For ZrCo5RuGe6 (Cmm2), we want the biaxial strain in the (010) plane that gives a density of 8.847 g/cm³ within 0.030 g/cm³. Calculations with PBEsol in GPAW settle this. We can run the calculations at -3, -1.5, 0, +1.5 and +3 %, and at no other settings.

Our first run is at -3 %. It yields 9.250 g/cm³.

Our value is too high. It is known that stretching a crystal usually lowers its density. Following that, we try -1.5 % and obtain 9.079 g/cm³.

A straight line through the two latest results hits the target at about +0.5 %. The closest setting is 0 %, with a result of 8.909 g/cm³.

That moved toward the target but not far enough. The next run, at +1.5 %, gives 8.745 g/cm³.

The search stops without a setting that hits 8.847 g/cm³ within the tolerance. The results for the neighbouring settings 0 % and +1.5 % bracket the target, and 0 % is the closer of the two, at 8.909 g/cm³. A linear estimate places the target at roughly +0.6 %.

All of the runs mentioned so far are collected below in the order they were made.

| strain (%) | density (g/cm³) |
|---|---|
| -3 | 9.250 |
| -1.5 | 9.079 |
| 0 | 8.909 |
| 1.5 | 8.745 |